Task: among 10 crystals that contain magnesium, find one with a density of 5.12 g/cm³, within 0.10 g/cm³. Each candidate is calculated separately with r2SCAN+rVV10 in VASP 6.6.1.

The mean atomic mass of each candidate is already known and is listed below:

```
candidate,structure,mean atomic mass (u)
Mg4Pd,Ccce,41
Mg3BeC8,Immm,15
MgCdTe2,R3m,98
MgPd,CsCl type,65
MgSiO3,R-3,20
MgZn8CdSe10,Pm,72
MgSn5O6,Pmm2,59
MgH2O2,P-3m1,12
MgHfGe2O5,P3m1,48
MgGeO2,P4/nmm,32
```

The choice is guided by earlier results for crystals that contain magnesium, where a higher density is mostly found together with a higher mean atomic mass.

1. The search begins with Mg4Pd, whose density is 3.13 g/cm³.
2. Too low. A higher mean atomic mass is needed, so MgZn8CdSe10 (72 u) is next, giving 5.15 g/cm³.

Since the result lies within the tolerance, the search is over and this crystal is the one sought.